# Finding the biaxial strain in the (0001) plane at which BeCdSeS (P3m1) reaches the wanted minimum direct gap

The task is to find the biaxial strain in the (0001) plane giving BeCdSeS (P3m1) a minimum direct gap of 1.69 eV, to within 0.02 eV. Runs are done with G0W0@PBE in VASP 6.6.1. Before these calculations, all structures had been relaxed with PBEsol. At present, runs can be done only at -2.25, -1.5, -0.75 and 0 %.

We start at 0 % and obtain 2.06 eV. Result of the first run: too high, at the end of the range of settings. The search therefore continues on the one remaining side, with -0.75 %, which gives 1.95 eV. By a straight line through the last two points, the target lies near -2.52 %. At -2.25 %, the closest available, the result is 1.69 eV. This is close enough to the target, and the search ends after three runs.